## Tuning the volume per atom of GaIn3TeSe3 (P3m1) by biaxial strain in the (0001) plane

This search concerns GaIn3TeSe3 (P3m1): which biaxial strain in the (0001) plane gives a volume per atom of 30.24 Å³, within 0.06 Å³? Each run is a PBE+D3(BJ) calculation in VASP 6.6.1. We can only run the calculations at -1.2, 0, +1.2 and +2.4 %.

The search opens with a run at 0 %, which gives 29.45 Å³.
The value so far is too low. Since stretching a crystal usually gives it more volume, we move to +2.4 %, which gives 30.27 Å³.
That result is close enough to the target of 30.24 Å³, and we stop after two runs.
Interpolated between the results, the setting for exactly 30.24 Å³ is about +2.31 %.